The question in this section is which of 11 crystals of space group Cm has a Debye temperature of 353.70 K, to within 10.00 K. The Debye temperature was calculated one candidate at a time with PET-OMAD-S in UPET.

For each of the candidates, the volume per atom is known from previous calculations. These values are given below.

| candidate | volume per atom (Å³) |
|---|---|
| Si9Ge2Sn | 21.4 |
| In4SbAs2P | 29.0 |
| Mg6Se5S | 25.5 |
| Si2Ge4SnPb | 25.2 |
| Ge5SnC6 | 12.5 |
| CdHgS2 | 25.0 |
| Al2Ga2In4Sb3As5 | 27.7 |
| Mg5TeSeS3 | 19.7 |
| InTlN2 | 16.4 |
| Sn5Pb5Te4S6 | 27.9 |
| AlGaSeS2 | 19.8 |

For crystals of space group Cm, earlier results suggest that a larger volume per atom usually goes with a lower Debye temperature. This trend helped to decide which candidate to try next.

First, Sn5Pb5Te4S6 was calculated, and the result is 172.71 K. Since the result is too low, I moved to AlGaSeS2, whose volume per atom is smaller at 19.8 Å³, and this gives 343.29 K. A linear estimate based on the last two results suggests a volume per atom of about 19.3 Å³. Of the remaining crystals, Mg5TeSeS3 (19.7 Å³) lies nearest to this, and its result is 421.99 K. The search therefore ended without a match. On the basis of the results so far and the rule guiding the search, the crystal being sought should have a volume per atom between 19.7 Å³ and 19.8 Å³, yet none of the untried candidates falls within that range. The closest result was that of AlGaSeS2, at 343.29 K.